The aim is to identify which of 9 crystals that contain bismuth has a minimum direct gap of 1.274 eV, within 0.090 eV. The minimum direct gap is calculated for one candidate at a time, using AM05 in VASP. The atomic positions and cell parameters were fixed at the result of a preceding relaxation with PBEsol. The known values of mean atomic mass for the candidates are given below.

| candidate | mean atomic mass (u) |
|---|---|
| LiSn2BiO6 (R3) | 54.93 |
| LiZr2BiO6 (R3) | 49.44 |
| KLiBi2O6 (R32) | 56.00 |
| AlBiO3 (R3c) | 56.79 |
| Sr2NbBiO6 (I4/m) | 57.31 |
| KZr2BiO6 (P4/mmm) | 52.65 |
| NbBiO4 (P-4m2) | 60.98 |
| LiHf2BiO6 (R3) | 66.89 |
| K2NaBiF6 (P4/mmm) | 42.42 |

The selection of candidates is guided by earlier results for crystals that contain bismuth, in which a higher mean atomic mass mostly goes with a smaller minimum direct gap.

The search begins with LiZr2BiO6. Its minimum direct gap is calculated to be 3.186 eV. As the result is too high, a candidate with a higher mean atomic mass is taken next. For NbBiO4 (60.98 u), the calculation gives 0.877 eV. From the last two results, a linear estimate indicates a mean atomic mass of approximately 59.00 u. The next candidate is therefore Sr2NbBiO6 (57.31 u), with the result 2.141 eV. After three runs, the workflow stops with no result in the required range. The selection rule, applied to the values computed so far, indicates a mean atomic mass between 57.31 u and 60.98 u for the wanted crystal. None of the candidates not yet computed lies in this range. The value closest to it is 0.877 eV, obtained for NbBiO4.